Using VASP 6.6.1 at the PBEsol level, I search for the pressure that brings the density of YInPt2P (P4/nmm) to 11.6 g/cm³, with a tolerance of 0.1 g/cm³. The settings available to me were 0, 5, 10 and 15 GPa, and I have no results in between.

The initial run at 0 GPa gives a value of 10.8 g/cm³. At this point my result was too low. It is known that pressure raises the density, so the next setting I chose was 10 GPa, and it yielded 11.6 g/cm³. The result agrees with 11.6 g/cm³ within the tolerance, which concluded the search. In total I made two runs.